Calculations with VASP at the AM05 level are used to find the pressure at which NbN (WC type) has a product of resistivity and mean free path of 54.91 ×10⁻¹⁶ Ω m² ± 0.10 ×10⁻¹⁶ Ω m². The data set contains runs at 0, 1.5, 3 and 4.5 GPa and at no other settings.

At 4.5 GPa, the first calculation yields 54.22 ×10⁻¹⁶ Ω m². The search started at an end of the setting range. That run gave a value below the target, so the remaining candidates all lie on one side of it. 1.5 GPa is next and gives 55.52 ×10⁻¹⁶ Ω m². A straight line through the last two runs reaches the target at about 2.9 GPa. The nearest available setting is 3 GPa, which gives 54.87 ×10⁻¹⁶ Ω m². With 54.87 ×10⁻¹⁶ Ω m² at 3 GPa, the target of 54.91 ×10⁻¹⁶ Ω m² is met after three runs.

Each run is given below, in the sequence in which it was carried out.

| pressure (GPa) | resistivity × mean free path (×10⁻¹⁶ Ω m²) |
|---|---|
| 4.5 | 54.22 |
| 1.5 | 55.52 |
| 3 | 54.87 |